### Finding the share of Nb replaced by Ta that gives NbAsP (Cm) the wanted density

The goal is a density of 9.12 g/cm³ for NbAsP (Cm), within 0.10 g/cm³. We change the share of Nb replaced by Ta and calculate the density with PBEsol, using GPAW 26.7.0. Pick the setting from this list: 0, 25, 50, 75 and 100 %. Other values cannot be run.

First we calculate at 25 %. This gives 7.34 g/cm³. The value is too low. We do not yet know the direction. A second run at 75 % gives 8.80 g/cm³. The result moved toward the target but did not reach it. So we go on to 100 % and get 9.53 g/cm³. The search ends without a match. The results for 75 % and 100 % enclose 9.12 g/cm³, but both miss the tolerance. We report 75 %, which gives 8.80 g/cm³. A straight line between the two points gives roughly 86 %.